The aim is to find the share of S replaced by Se that gives ZrTiS6 (Pm) a density of 5.28 g/cm³, to within 0.10 g/cm³. Runs with r2SCAN+D3(BJ) in the unnamed plane-wave code settle the question. Runs are available only at the following settings: 0, 33.3, 50, 83.3 and 100 %.

At 50 %, the starting point, the result is 4.64 g/cm³. The value is below the target, and a single run cannot tell the direction. A second run at 0 % gives 3.50 g/cm³. From a straight line through the two latest results, the target should be reached at roughly 78 %. At 83.3 %, the nearest setting available, the result is 5.28 g/cm³. That is within the tolerance of the target, so the search ends after three runs in total.